Using CHGNet 0.3.0 in the chgnet package, I vary the pressure until the volume per atom of Y2GaIn2As (Amm2) is 23.418 Å³ to within 0.040 Å³. Runs are possible at 0, 0.5, 1 and 1.5 GPa and at no other setting.

At 0.5 GPa the result is 23.763 Å³.

Result is too high. From physics, pressure lowers the volume per atom. Next I ran 1 GPa, and it gave 23.444 Å³. Close enough to 23.418 Å³. Search done.